Search over share of Au replaced by Ga for a target lattice parameter a in AuSn (NiAs type)

Calculations with PBEsol in CP2K were used to determine at which share of Au replaced by Ga the lattice parameter a of AuSn (NiAs type) comes to 4.410 Å, within 0.006 Å. Runs are available at 0, 6.25, 12.5 and 25 % and at no other settings, which means the setting in question can only be one of these.

A first calculation at 25 % yields 4.535 Å. With the first run placed at an extreme setting and its result too high, the remaining choices all lay on one side of it. The search therefore continued with 12.5 %, and the result there was 4.460 Å. From a straight line through the last two runs, the target should be reached at about 4.2 %. The next run is therefore made at 6.25 %, the nearest setting available, and gives 4.437 Å. Continuing in the same direction, the next run at 0 % gives 4.410 Å. This satisfies the tolerance, and the search is complete.